Question: at which pressure does the lattice parameter a of Mo2P3F3 (Cmmm) reach 8.6034 Å, within 0.0080 Å? Answered by calculations with PBE in the unnamed plane-wave code. Available settings for the runs: 0, 1.5, 3 and 6 GPa. No other values can be run.

Initial setting 0 GPa. Result: 8.6802 Å. The value is too high. Pressure usually shortens the lattice parameters, so the search moves to 1.5 GPa, which gives 8.6373 Å. The last two runs, joined by a straight line, put the target near 2.7 GPa. At 3 GPa, the nearest setting, the result is 8.5988 Å. The target was 8.6034 Å, and this result is within tolerance. Done.